Selecting a crystal from the crystals that contain tin by its band gap

To find a crystal among 16 crystals that contain tin with a band gap of 1.173 eV (within 0.100 eV), candidates were calculated one after another at the PBEsol level using SIESTA.

Table entries below give the volume per atom of each candidate as known from earlier calculations.

| candidate | volume per atom (Å³) |
|---|---|
| Au3Pd3Sn2 (Pm) | 17.24 |
| CoNi2Sn2S2 (C2/m) | 15.64 |
| NaSnBr2F (P4/mmm) | 30.49 |
| KLaSn2O6 (I-42m) | 13.49 |
| SrSnO3 (Imma) | 13.55 |
| Ba2SnPbO6 (I4/m) | 15.07 |
| HfPt2SnS8 (C2/m) | 20.86 |
| InAu2SnSb (P3m1) | 23.98 |
| KLaZrSnO6 (I-4) | 13.58 |
| Zr2TiSnO8 (C222) | 13.61 |
| HfNiSn (half-Heusler) | 18.40 |
| SiGeSnO6 (P2) | 17.25 |
| HfSnS4 (R-3m) | 21.40 |
| Na2Mg5Sn3 (I4/mmm) | 25.60 |
| ZrSn2PbO6 (P4/mmm) | 14.70 |
| GeSn3C2 (I-4m2) | 20.07 |

Earlier results for crystals that contain tin show that those with a larger volume per atom mostly have a smaller band gap. This guides the choice among the candidates. We began with KLaSn2O6, whose band gap comes out as 1.306 eV. With the result above the target, we turned to Zr2TiSnO8, whose volume per atom of 13.61 Å³ is larger, and found 3.113 eV. Contrary to the rule of thumb, the result for Zr2TiSnO8 moved away from the target, which shows that the volume per atom alone does not determine the outcome. As the result is too high, HfSnS4 was taken next because of its larger volume per atom, 21.40 Å³, and it gives 0.000 eV. On a linear estimate, the target should be met at a volume per atom near 18.46 Å³. HfNiSn, with a volume per atom of 18.40 Å³, is the nearest of the remaining crystals and gives 0.452 eV. With the result below the target, we turned to CoNi2Sn2S2, whose volume per atom of 15.64 Å³ is smaller, and found 0.000 eV. The value for CoNi2Sn2S2 departs further from the target, against the expected trend, so the volume per atom is evidently not the only factor. Since the result falls short of the target, we moved to a smaller volume per atom and calculated ZrSn2PbO6 (14.70 Å³), obtaining 1.181 eV. The search therefore ends with this crystal, which is the one that was sought.